### Tuning the volume per atom of ZnGeN2 (R3m) through the biaxial strain in the (0001) plane

Calculations with LDA in VASP locate the biaxial strain in the (0001) plane at which the volume per atom of ZnGeN2 (R3m) comes to 10.946 Å³, accepting a deviation of 0.030 Å³. We compute this quantity only at -1.6, -0.8, 0, +0.8 and +1.6 %.

The first run, at 0 %, gives 11.221 Å³. So far the value is too high. The known trend that stretching a crystal usually gives it more volume points toward -0.8 %, and the run there produces 11.092 Å³.

Drawing a straight line through the two latest results places the target at about -1.71 %. At the nearest setting, -1.6 %, we find 10.963 Å³. This result lies within the tolerance, and the search ends.